Finding the pressure that gives ScB2 (P6/mmm) a target minimum optical phonon frequency

Search over pressure for ScB2 (P6/mmm), target minimum optical phonon frequency 431.36 cm⁻¹ within 0.90 cm⁻¹, using PBEsol in the unnamed plane-wave code. Choice of setting is restricted to 0, 1.5, 3 and 6 GPa.

The first setting, 0 GPa, gives 426.26 cm⁻¹. With the first run at an end of the range and its value too low, only one direction is left. Running 3 GPa gives 435.17 cm⁻¹. The last two points, joined by a straight line, give about 1.7 GPa. Closest available is 1.5 GPa, giving 430.76 cm⁻¹. This lies within tolerance. No further runs are needed.